Progress on adjusting pressure to bring the density of Lu2Ge2O5 (P-3m1) to a target value

We want to find the pressure at which the density of Lu2Ge2O5 (P-3m1) comes to 7.915 g/cm³, to within 0.050 g/cm³, using PBEsol calculations in the unnamed plane-wave code. The calculations can be done at 0, 1.5, 3, 4.5 and 6 GPa and at no other settings.

The first run, at 0 GPa, gives 7.240 g/cm³.

Our current value was too low. Physics helps here: pressure raises the density. That fixes the side of the next setting, 3 GPa, and the run there gave 7.908 g/cm³.

That result falls inside the tolerance, and the search ends after two runs.